Here the lattice parameter a of BaAl4 (I4/mmm) should come out at 4.3777 Å, within 0.0100 Å. The unknown is the pressure. We search for it with r2SCAN runs in GPAW. Calculations can be run at 0, 2, 4 and 8 GPa, and at no other setting.

At 0 GPa, the starting point, the value is 4.5768 Å. So far the value is too high. Since pressure usually shortens the lattice parameters, the search moves to 4 GPa. The result is 4.4671 Å. From the last two runs, a linear estimate gives roughly 7.3 GPa. The closest setting we can use is 8 GPa. There the value is 4.3747 Å. That lies within the tolerance. The search is complete after three runs.